The search looked for a Fermi velocity of 8.820 ×10⁵ m/s, within 0.300 ×10⁵ m/s, among 11 crystals of space group I4/mmm. Each candidate was calculated in turn in FLEUR at the WC level. The calculations used structures previously relaxed with r2SCAN. Each candidate's mean atomic mass had been known before the search and is given here.

| candidate | mean atomic mass (u) |
|---|---|
| Zr2Pd | 96.29 |
| In2Pd | 112.02 |
| LiCu3 | 49.39 |
| Cd | 112.41 |
| PtRh3 | 125.95 |
| Cu2Pt | 107.39 |
| AlNi2 | 48.12 |
| TaNi3 | 89.26 |
| WGe2 | 109.70 |
| Cr2Al | 43.66 |
| Pd | 106.42 |

Earlier results for crystals of space group I4/mmm showed that those with a higher mean atomic mass mostly had a higher Fermi velocity, and this guided the choice of candidates. The search began with Cd, which gave 14.271 ×10⁵ m/s. The value lay above the target, so LiCu3, with a lower mean atomic mass (49.39 u), followed. It gave 8.841 ×10⁵ m/s. As this crystal met the target of 8.820 ×10⁵ m/s, it was taken as the result of the search.